The question is which share of Li replaced by Ag brings the lattice parameter a of LiF (rock salt) to 4.580 Å, within 0.040 Å. Calculations with PBEsol in VASP answer it. The set of possible settings is limited to 0, 25, 50 and 100 %.

Starting at 0 % yields 4.003 Å. The first setting lay at the edge of the range. The resulting value was too low. The search could only continue in one direction. It continued with 50 %. The value there is 4.690 Å. The target is bracketed by 0 % and 50 %. The setting 25 % sits between them and gives 4.489 Å. Settings 25 % and 50 % are neighbours. Their results enclose 4.580 Å. Neither is within the tolerance. The nearest result belongs to 25 %: 4.489 Å. A linear estimate gives about 36 %.